Crystals that contain germanium with a specified minimum direct gap

Target: minimum direct gap = 1.15 eV ± 0.09 eV. Candidates: 15 crystals that contain germanium. Method: PBEsol in VASP, one candidate per run.

Values of mean nearest-neighbour distance for the candidates, from earlier calculations:

| candidate | structure | mean nearest-neighbour distance (Å) |
|---|---|---|
| GeSiC2 | P-4m2 | 1.91 |
| ZnCdGeO4 | Pmc2_1 | 1.98 |
| MgCdGePbO6 | R3 | 1.99 |
| ZrGeO4 | P2_1/c | 1.90 |
| Sr2TiGeO6 | Fm-3m | 2.07 |
| Si5GeP8 | Cc | 2.25 |
| HfSiGe2O8 | P3 | 1.70 |
| Sr2GeTe3 | P-3m1 | 3.18 |
| HfNiGe | half-Heusler | 2.50 |
| CdGeO3 | R-3 | 1.96 |
| HfGeO4 | P2_1/c | 1.92 |
| Hg2Ge2N3Cl3 | R3 | 2.13 |
| HfSiGe4N8 | R3m | 1.93 |
| TiNiGe | half-Heusler | 2.42 |
| TiGe2SnO8 | Cmmm | 1.92 |

The choice is guided by earlier results for crystals that contain germanium, in which a larger mean nearest-neighbour distance was mostly accompanied by a smaller minimum direct gap.

ZrGeO4 is calculated first. Its minimum direct gap is 2.56 eV. The value is above the target, which calls for a larger mean nearest-neighbour distance. TiNiGe, at 2.42 Å, gives 1.35 eV. A linear estimate gives about 2.51 Å for the mean nearest-neighbour distance required. Among the candidates not yet calculated, HfNiGe is closest at 2.50 Å. Its result is 1.20 eV. This crystal is the one sought, and the search ends after three runs.